We search 9 films that contain aluminium for an ionisation energy of 5.364 eV, within 0.020 eV, calculating one candidate at a time with PBEsol in VASP. The next table collects the band gap for each candidate, as found in earlier calculations.

| candidate | crystal structure | film | band gap (eV) |
|---|---|---|---|
| Al2SbAs(11-20) | R3m | 12.6 Å | 0.62 |
| Al2B3P5(010) | Cm | 6.8 Å | 0.69 |
| AlGaB2N4(010) | Cm | 5.7 Å | 2.48 |
| AlGaInN3(001) | P2_1 | 4.9 Å | 1.31 |
| Al3As2P(010) | Cc | 6.0 Å | 0.18 |
| Al3SbPN(010) | Cm | 5.4 Å | 0.31 |
| AlInAsP(100) | Pmn2_1 | 10.2 Å | 0.99 |
| AlN(110) | – | 11 Å, Al at the surface | 2.56 |
| Al3GaIn2As3P3(010) | Cm | 12.1 Å | 1.06 |

The choice follows a trend seen in earlier results for films that contain aluminium. Those with a larger band gap mostly have a higher ionisation energy.

For AlN(110), our first candidate, the ionisation energy is 5.624 eV.

That is too high, so we turn to a crystal with a smaller band gap: AlGaInN3(001), with 1.31 eV. It gives 5.899 eV.

Contrary to the rule of thumb, AlGaInN3(001) takes us further from the target. Clearly, the band gap is not all that counts. Since the value lies above the target, we move to a smaller band gap and take Al3As2P(010), at 0.18 eV. It yields 5.371 eV.

So this is the crystal we want. The search takes three runs in total.